**Screening crystals that contain hafnium for a chosen value of band gap**

Which of these 10 crystals that contain hafnium has a band gap of 2.406 eV, within 0.100 eV? I answered this with r2SCAN calculations in VASP, one candidate after another. I used structures relaxed with PBEsol as input for these calculations. Each candidate is listed with its mean atomic mass, known beforehand.

```
candidate,structure,mean atomic mass (u)
HfVSe4,Pc,91
Ba4HfSnPb2O12,I4/mmm,73
Sr2HfTiO6,P4/m,50
ZrHfTiN3,Imm2,60
KHf2BiO6,I-42m,70
Sr2HfSnO6,P4/m,57
ZrHf2C3,I4/mmm,81
ZrHfTiGeO8,Pm,43
Hf3Ta,Pmm2,179
Hf2CN,P-6m2,96
```

For crystals that contain hafnium, earlier results suggest that the band gap is mostly smaller when the mean atomic mass is higher. I pick the next candidate with this in mind. The first candidate is HfVSe4, and its band gap comes out as 0.000 eV. Too low, so I move to a lower mean atomic mass and pick ZrHfTiGeO8 (43 u). The result is 2.387 eV. This is the crystal I was looking for.